Finding the pressure that gives CoSi2 (fluorite) its target minimum optical phonon frequency

This part of the work searches over pressure for CoSi2 (fluorite) until its minimum optical phonon frequency matches 338.49 cm⁻¹ to within 0.70 cm⁻¹, using PET-OMAD-S calculations in UPET 0.3.1. Only 0, 1.5, 3 and 4.5 GPa are open to us as settings for the runs.

First up is the run at 0 GPa, which gives 329.93 cm⁻¹. A value that is too low from the very end of the range narrows things down to one side. Our next run therefore used 3 GPa, and it returned 338.95 cm⁻¹. That result falls inside the tolerance, which completes the search. An interpolation between the runs puts the setting for exactly 338.49 cm⁻¹ at about 2.85 GPa.